### Screening crystals that contain scandium for a target formation energy

Goal: one of 11 crystals that contain scandium with a formation energy of -3.267 eV/atom, within 0.100 eV/atom. Candidates are calculated singly with vdW-DF in SIESTA 5.4.2.

The mean nearest-neighbour distance of each candidate is known from earlier calculations and is listed below.

<table>
<tr><th>candidate</th><th>structure</th><th>mean nearest-neighbour distance (Å)</th></tr>
<tr><td>ScAl3O6</td><td>R3</td><td>1.9124</td></tr>
<tr><td>Sc4In3N7</td><td>R-3m</td><td>2.3106</td></tr>
<tr><td>ScAl2InO6</td><td>Imm2</td><td>1.9625</td></tr>
<tr><td>ScHf5</td><td>P-62m</td><td>3.1492</td></tr>
<tr><td>Sc4In3N7</td><td>R3m</td><td>2.3131</td></tr>
<tr><td>ScN</td><td>rock salt</td><td>2.2788</td></tr>
<tr><td>LaScO3</td><td>I4/mcm</td><td>2.1835</td></tr>
<tr><td>NaScO2</td><td>I4_1/amd</td><td>2.1503</td></tr>
<tr><td>ScTaPb2O6</td><td>Amm2</td><td>2.0889</td></tr>
<tr><td>ScNbPb2O6</td><td>Amm2</td><td>2.0816</td></tr>
<tr><td>ScTa5</td><td>P-62m</td><td>2.9606</td></tr>
</table>

In earlier results for crystals that contain scandium, the formation energy was mostly higher when the mean nearest-neighbour distance was larger. This guides the search. First I calculate ScNbPb2O6 and get -2.505 eV/atom. The result is above the target. Next is ScAl3O6, with a smaller mean nearest-neighbour distance of 1.9124 Å, which gives -3.276 eV/atom. This crystal meets the target, and I end the search.